### Searching crystals that contain copper for a chosen longitudinal speed of sound

Among 12 crystals that contain copper, one was sought with a longitudinal speed of sound of 4.1 km/s, within 0.1 km/s. The PBEsol calculations, run in VASP, took one candidate at a time. For each candidate, the volume per atom was known from previous calculations. These values are collected in the following table.

```
candidate    structure  volume per atom (Å³)
TlCu2S2         I4/mmm                18.289
VCu3SeS3           R3m                19.328
NiCu2Ag           P4mm                12.416
NiCu2Pt         I4/mmm                12.099
AlGaCu2O4         R-3m                10.432
ZnBe2Cu3         P-3m1                10.543
Li3Cu       Cu3Au type                14.730
Li2Cu2TeSe        P4mm                16.946
Cu2PtRh         I4/mmm                12.944
In2NiCu2Au        P3m1                15.071
AlNi2Cu           Pmm2                11.323
TlCuSe2          P-4m2                25.206
```

For crystals that contain copper, earlier results suggested that a larger volume per atom usually meant a lower longitudinal speed of sound, so the search followed that lead.

1. The search began with Li2Cu2TeSe, which gave 3.7 km/s.
2. Since the value was below the target, In2NiCu2Au was tried next, with a smaller volume per atom of 15.071 Å³. The result was 4.1 km/s.

This settled it: In2NiCu2Au reached 4.1 km/s, meeting the target of 4.1 km/s after two runs.